Goal: find, among 11 crystals of space group Pm that contain boron, a crystal whose minimum optical phonon frequency is within 6.00 cm⁻¹ of 79.97 cm⁻¹. The minimum optical phonon frequency of each candidate is calculated separately with MACE-MPA-0 in MACE. Values of mean nearest-neighbour distance from earlier calculations are available for all candidates and are shown in the following table.

\begin{tabular}{lr}
\hline
candidate & mean nearest-neighbour distance (Å) \\
\hline
Ti3NbB4 & 2.0932 \\
Fe2CuPtB4 & 1.9831 \\
GaB2AsN4 & 1.6789 \\
AlGa2BSb4 & 2.4963 \\
InBAsP & 2.2070 \\
CrFeB7C & 1.7531 \\
FeNi3B4 & 1.9416 \\
InB3Sb2P2 & 2.0887 \\
MnFe2NiB4 & 1.9476 \\
MnFe2PtB4 & 1.9851 \\
FeCoNi2B4 & 1.9514 \\
\hline
\end{tabular}

Earlier results show a trend for crystals of space group Pm that contain boron. Those whose mean nearest-neighbour distance is larger mostly have a lower minimum optical phonon frequency, and this guides the selection.

The search begins with Ti3NbB4, which gives 200.95 cm⁻¹. That is too high, so a crystal with a larger mean nearest-neighbour distance comes next: AlGa2BSb4, with a mean nearest-neighbour distance of 2.4963 Å. It gives 44.73 cm⁻¹. Below target, so the search moves to InBAsP, with a smaller mean nearest-neighbour distance (2.2070 Å), and obtains 52.04 cm⁻¹. With three runs completed, the results and the guiding rule narrow the mean nearest-neighbour distance of the wanted crystal to the range from 2.0932 Å to 2.2070 Å. The candidate list contains no untried crystal in this range, so the search ends here. The nearest result was 52.04 cm⁻¹, for InBAsP.